The aim is to find, among 14 crystals of space group Cmmm, one with a formation energy of −1.260 eV/atom to within 0.100 eV/atom. Each candidate was calculated in turn with r2SCAN in VASP 6.6.1.

The table gives the mean nearest-neighbour distance of each candidate, taken from earlier calculations.

```
candidate,mean nearest-neighbour distance (Å)
Zr4CN,2.289
AgMo,2.646
ZrTa2NbN4,2.216
ZrTi3N4,2.139
W3Mo,2.742
RbKSr2Cl6,2.957
Hf3GeO8,2.123
AgIr,2.722
Ti4CN,2.091
In3Ni2Ag,2.659
Sr3HfPb2O9,2.215
ZrHfO4,2.085
CsSbI4,3.146
ScAlIn2N4,2.188
```

Earlier results for crystals of space group Cmmm suggest that the formation energy is mostly higher where the mean nearest-neighbour distance is larger, and the search uses this as a guide.

For AgIr, the first candidate, the formation energy is 0.402 eV/atom. Too high. A smaller mean nearest-neighbour distance should help, so Zr4CN (2.289 Å) comes next, giving −1.079 eV/atom. Linearly, the target should lie at a mean nearest-neighbour distance of about 2.236 Å. The nearest remaining crystal is ZrTa2NbN4 (2.216 Å), which gives −1.278 eV/atom. This crystal matches the target of −1.260 eV/atom, and the search stops.